# Screening crystals of three elements by bulk modulus

Calculations with MACE-MPA-0 in MACE 0.3.16 are used to find which of 8 crystals of three elements has a bulk modulus of 144.1 GPa, within 7.0 GPa. They are made for one candidate at a time. Previous calculations provide the volume per atom for all candidates. They are shown in the table that follows.

```
candidate,structure,volume per atom (Å³)
Ga5SbP4,I-4,22.400
Nb2BO,R-3m,11.786
AlGa2Sb3,Imm2,29.815
CdCuO2,P4/mmm,12.048
HfW3Se8,P1,20.350
Zr7HfN8,C2/m,12.169
Ni3Pd3Sb2,I-4m2,14.856
BPS4,I-4,19.487
```

Earlier results for crystals of three elements show that those with a larger volume per atom mostly have a lower bulk modulus. This guides the choice of the next candidate.

1. Starting with BPS4, we find a bulk modulus of 35.1 GPa.
2. The value falls short, so we pick Nb2BO, whose volume per atom is smaller at 11.786 Å³. It yields 236.6 GPa.
3. By a linear estimate the target should lie at a volume per atom of about 15.321 Å³. No remaining candidate is closer than Ni3Pd3Sb2, at 14.856 Å³, and its result is 141.2 GPa.

This crystal satisfies the search, which ends here after three runs.